## Tuning the volume per atom of Cu3Au (Cu3Au type) by pressure

Calculations with MACE-MPA-0 in MACE 0.3.16 determine the pressure at which the volume per atom of Cu3Au (Cu3Au type) comes to 12.53 Å³, within 0.05 Å³. The available settings are limited to 0, 4, 8, 12 and 16 GPa.

The first run, at 0 GPa, gives 13.60 Å³. It is known that pressure lowers the volume per atom. The value so far being too high, 4 GPa was chosen next and gave 13.23 Å³. A straight line through the last two runs reaches the target at about 11.6 GPa. The nearest available setting, 12 GPa, gives 12.64 Å³. The change was in the right direction but too small. Going further, to 16 GPa, gives 12.40 Å³. Settings 12 GPa and 16 GPa are neighbours, and the target of 12.53 Å³ lies between their results. Neither result falls within the tolerance. The closest is 12 GPa, with 12.64 Å³. A linear interpolation between the two reaches the target at about 13.8 GPa.